**Selecting a crystal by formation energy among crystals that contain tantalum**

This search looks among 10 crystals that contain tantalum for a formation energy of -0.94 eV/atom, within 0.03 eV/atom, calculating one candidate at a time with PET-OMat-S in UPET. Values of the mean nearest-neighbour distance from earlier calculations are collected below for all candidates.

```
candidate,structure,mean nearest-neighbour distance (Å)
TaNbVC3,C2/m,2.1702
TaNbAgMo3,Cmm2,2.7659
TaWSe8,P422,2.6479
TaVGe,I4/mmm,2.5742
TiTaMoP3,P3m1,2.4954
Hf2TaSi2,P4/mbm,2.5773
Ti2TaCo8Mo,P3m1,2.4594
Ta5MoC3N3,Imm2,2.0934
LiTaN2,R-3m,1.9335
TiTaNbMo3,Cmm2,2.7279
```

In earlier results for crystals that contain tantalum, crystals with a larger mean nearest-neighbour distance mostly show a higher formation energy, and the candidates are chosen accordingly. The first candidate is TaVGe, with a formation energy of -0.11 eV/atom. LiTaN2 follows, as its mean nearest-neighbour distance of 1.9335 Å is smaller and the last result was too high. The result is -0.94 eV/atom. The search is complete, since this crystal's result is within the tolerance.